# Finding the biaxial strain in the (0001) plane that gives FeNi (R-3m) a chosen density

This page records a search for the biaxial strain in the (0001) plane at which the density of FeNi (R-3m) comes to 8.64 g/cm³, with a tolerance of 0.01 g/cm³. All runs use PBEsol in GPAW 26.7.0. We can run calculations at 0, +0.5, +1 and +1.5 % and at no other settings.

Starting at 0 %, the result is 8.77 g/cm³. So far the result is too high, and we know that stretching a crystal usually lowers its density. That points to +1 % as the next setting. It gives 8.64 g/cm³. This meets the target of 8.64 g/cm³ within the tolerance, so no further runs are needed.